The aim is to find the biaxial strain in the (001) plane at which HfO2 (P4_2/nmc) has a band gap of 5.974 eV, to within 0.040 eV. Calculations were performed with HSE06@PBE using GPAW 26.7.0. The crystal structures were relaxed beforehand with PBEsol. Results exist for the settings 0, +1.5, +3 and +4.5 % only. Intermediate settings were not computed.

At 0 %, the initial calculation yields 6.460 eV. A value that is too high at the outermost setting leaves only one direction open. This was the outcome of the first run, and the search continued with +3 %, which gave 5.982 eV. As the result falls within the tolerance, the search is complete.